This search looks for the biaxial strain in the (100) plane that brings the maximum atomic spin moment of Fe4Ni5Pt (P2/m) to 2.679 μB within 0.007 μB. All runs use PBE in FLEUR. Before these calculations, all structures were relaxed with PBEsol. Runs are possible at -4.5, -3, -1.5 and 0 % only, so the answer has to be one of these settings.

The first run, at -1.5 %, gives 2.692 μB.

Since the value is above the target and a single run gives no direction, a second run follows at -3 %, giving 2.659 μB.

No available setting reaches the target of 2.679 μB within the tolerance. It lies between the results for the neighbouring settings -3 % and -1.5 %, but neither comes close enough. The closest is -1.5 %, with 2.692 μB, and a straight line between the two results reaches 2.679 μB at about -2.1 %.